# Finding the biaxial strain in the (0001) plane that sets the phonon-limited electron mobility at 300 K normal to the strained plane of GaBPN (P3m1)

Which biaxial strain in the (0001) plane gives GaBPN (P3m1) a phonon-limited electron mobility at 300 K normal to the strained plane of 1129.36 cm²/(V s), within 20.00 cm²/(V s)? Runs with PBEsol in Quantum ESPRESSO are used to find it. Mobilities combine HSE06 bands (VASP) with GGA electron–phonon couplings (Quantum ESPRESSO). Runs are available only at 0, +1.2, +2.4 and +3.6 %.

At +2.4 %, the first run gives 1067.62 cm²/(V s). This is too low. One run does not show which way to go, so a second run is made at 0 %. It gives 1285.68 cm²/(V s).

A straight line through the last two runs reaches the target at about +1.7 %. The nearest available setting is +1.2 %. It gives 1182.36 cm²/(V s). The search ends without a match. The target of 1129.36 cm²/(V s) falls between the results for +1.2 % and +2.4 %. These are adjacent settings. Neither is within the tolerance. +1.2 % comes closest, at 1182.36 cm²/(V s). Interpolating linearly gives about +1.8 %.